### Finding the strain along [100] under uniaxial stress at which HfGeSn2N4 (Cm) reaches a target volume per atom

At what strain along [100] under uniaxial stress does HfGeSn2N4 (Cm) reach a volume per atom of 15.818 Å³, within 0.010 Å³? Calculations with PBE in VASP can answer that, as follows. Runs can be set up at 0, +0.75, +1.5 and +2.25 %, but not at any setting other than these.

The first run, at +2.25 %, gives 16.014 Å³. The value so far is too high. Since stretching a crystal usually gives it more volume, the next setting to try is +0.75 %, which gives 15.878 Å³. Drawing a straight line through the last two points puts the target near +0.09 %. I used 0 %, the closest available setting, and got 15.813 Å³. This is within tolerance. The answer is 0 %, with 15.813 Å³ against the target of 15.818 Å³, found in three runs.